Picking from crystals that contain lanthanum by Fermi velocity

Goal: which of 11 crystals that contain lanthanum has a Fermi velocity of 5.734 ×10⁵ m/s, within 0.200 ×10⁵ m/s? Fermi velocity calculated one candidate at a time, with LDA in Quantum ESPRESSO 7.5. Below is the mean nearest-neighbour distance for every candidate, taken from earlier calculations.

| candidate | mean nearest-neighbour distance (Å) |
|---|---|
| LaCu (CsCl type) | 3.07 |
| La2ScHf (Pmm2) | 3.21 |
| LaSe (rock salt) | 2.99 |
| LiLa (CsCl type) | 3.24 |
| LaIn (CsCl type) | 3.34 |
| LaAu (CsCl type) | 3.19 |
| La2ScTi (Pmm2) | 3.12 |
| LaC2 (I4/mmm) | 1.73 |
| La2ScNb (Pmm2) | 3.14 |
| LaS (rock salt) | 2.88 |
| LaHg2 (P6/mmm) | 3.02 |

Earlier results on crystals that contain lanthanum: as the mean nearest-neighbour distance rises, the Fermi velocity mostly falls. A larger mean nearest-neighbour distance usually means a lower Fermi velocity. This guides which candidate to try.

LiLa first. Result: 3.928 ×10⁵ m/s. Too low a result points to a smaller mean nearest-neighbour distance, and LaS, at 2.88 Å, is calculated next, yielding 7.508 ×10⁵ m/s. From the last two results, a straight line points to a mean nearest-neighbour distance of about 3.06 Å. Ran LaCu (3.07 Å): 4.782 ×10⁵ m/s. Linear estimate for mean nearest-neighbour distance: 3.00 Å. LaSe is closest among those left, with 2.99 Å. Value 7.075 ×10⁵ m/s. Too high. Next comes LaHg2, whose mean nearest-neighbour distance is larger at 3.02 Å. Its result is 5.686 ×10⁵ m/s. LaHg2 meets the target with 5.686 ×10⁵ m/s. Done after five runs.